At which biaxial strain in the (010) plane does the volume per atom of SiGe (Pmma) come to 20.604 Å³, within 0.050 Å³? This is answered with calculations in VASP, using AM05. The available settings are limited to -3, -2, -1 and 0 %.

The first setting tried is 0 %. The calculation gives 21.511 Å³. The current value is too high. From physics, stretching a crystal usually gives it more volume. The search therefore moves to -2 %. This run gives 20.882 Å³. By a linear estimate, the target lies at about -2.9 %. We take the nearest available setting, -3 %. The result is 20.603 Å³. The result lies within the tolerance. The search took three runs in total.

The following table collects every run described so far. The rows follow the order of the calculations.

| strain (%) | volume per atom (Å³) |
|---|---|
| 0 | 21.511 |
| -2 | 20.882 |
| -3 | 20.603 |